## Birefringence of LiNbO3 (R3c) as a function of strain along [0001] under uniaxial stress

The goal is a birefringence of -0.0419 for LiNbO3 (R3c), within 0.0010. The setting varied is the strain along [0001] under uniaxial stress. Calculations use PBEsol in VASP. Runs are possible only at the following settings: -1.6, -0.8, 0, +0.8 and +1.6 %.

The search starts at 0 %. The result is -0.0362. The target is lower than this result. A second point is needed to find the direction. At +0.8 %, the value is -0.0305. A straight line through the last two runs reaches the target at about -0.80 %. The nearest available setting is -0.8 %. The run at -0.8 % gives -0.0421. This meets the tolerance. The workflow ends the search.